The pressure at which V2Se5 (I4/mmm) reaches a chosen mean nearest-neighbour distance

We look for the pressure that brings the mean nearest-neighbour distance of V2Se5 (I4/mmm) to 2.316 Å, allowing a deviation of 0.004 Å. The runs are r2SCAN calculations carried out in VASP. Calculations are available only at 0, 2, 4 and 6 GPa, so the answer has to be chosen from among these settings.

The first run, at 2 GPa, gives 2.289 Å.
The result up to now is too low. It is known that pressure usually brings the atoms closer together, so the setting should be changed in that sense, and we therefore try 0 GPa, obtaining 2.318 Å.
This meets the target of 2.316 Å within the tolerance, which ends the search.
By interpolation between the runs, the exact target of 2.316 Å corresponds to about 0.14 GPa.